Search over thickness of a film with (10-11) faces for a prescribed minimum direct gap of MgSiO3 (R-3)

The question is at which thickness of a film with (10-11) faces the minimum direct gap of MgSiO3 (R-3) equals 3.337 eV, to within 0.030 eV. It is answered by PBE calculations carried out in CP2K 2026.2. Structural relaxation was performed separately, with LDA. Runs are available only at the following settings: 3.9, 7.8, 11.7 and 15.6 Å.

Run 1, at 15.6 Å: 3.519 eV.

Run 1 was made at an extreme setting, and its result was too high. The search therefore continues on one side only, with 11.7 Å. Result: 3.488 eV.

The target has not yet been reached in the direction of the last step, so the setting is moved further, to 3.9 Å. Result: 2.961 eV.

A setting between 3.9 Å and 11.7 Å is required, so the next run is at 7.8 Å. The value obtained is 3.341 eV.

This is within the tolerance, and the search ends.

Summary of all runs, in the order carried out:

| thickness (Å) | minimum direct gap (eV) |
|---|---|
| 15.6 | 3.519 |
| 11.7 | 3.488 |
| 3.9 | 2.961 |
| 7.8 | 3.341 |